Calculations with PBE, done in VASP 6.6.1, are used to find the strain along [11-20] under uniaxial stress at which the density of Co6WMo (P-6m2) comes to 11.307 g/cm³, within a tolerance of 0.010 g/cm³. For reference, the available settings are -2, -1, 0, +1 and +2 %, and no others.

The first run, at -1 %, gives 11.467 g/cm³. So far the result is too high, and stretching a crystal usually lowers its density. The search therefore continues with 0 %, and the value becomes 11.412 g/cm³. A linear estimate based on the two most recent runs points to about +1.9 %. Running at the nearest setting, +2 %, gives 11.307 g/cm³. That is close enough to the target of 11.307 g/cm³, and the search stops here.